# Searching crystals of four elements for a chosen mean nearest-neighbour distance

Task: among 13 crystals of four elements, find one whose mean nearest-neighbour distance is 2.93 Å, within 0.04 Å. The mean nearest-neighbour distance comes from PBE calculations in the unnamed code, done one at a time.

The mean atomic mass of every candidate is known beforehand:

```
candidate            mean atomic mass (u)
ZrHfTa2O8 (Pmmm)                    63.30
Rb2Li2AsBr (R3m)                    56.61
HfCd2SnO6 (R3)                      61.80
Zr2Mo2Si3Ge (Pm)                    66.40
Sc2Mn2N3Cl3 (P-6m2)                 34.82
Sr4Cd4Pb3Te3 (Cm)                  128.89
Zn7HgSe2S6 (Cm)                     63.03
AlGaGeO5 (Pc)                       31.17
YSc2AlN4 (R3m)                      32.73
ScTlTeSe (R3m)                     113.98
Sc4Se2SO3 (C2)                      41.78
Hf2Pb2P3Cl3 (P-6m2)                 97.07
TaAlGe2O6 (P4/mmm)                  44.92
```

Among crystals of four elements, a higher mean atomic mass mostly goes with a larger mean nearest-neighbour distance, according to earlier results. The search uses this as a guide. First comes YSc2AlN4, with a mean nearest-neighbour distance of 2.23 Å. Too low. The search moves to a higher mean atomic mass and takes Hf2Pb2P3Cl3 (97.07 u). Its result is 2.72 Å. By a linear estimate from the last two results, the target lies near a mean atomic mass of 124.64 u. The closest candidate left is Sr4Cd4Pb3Te3 (128.89 u). It gives 3.11 Å. The last two results, on a straight line, point to a mean atomic mass of about 114.20 u. Among those left, ScTlTeSe is closest with 113.98 u. Its result is 2.96 Å. That matches the target of 2.93 Å, so this is the crystal sought. The search stops here.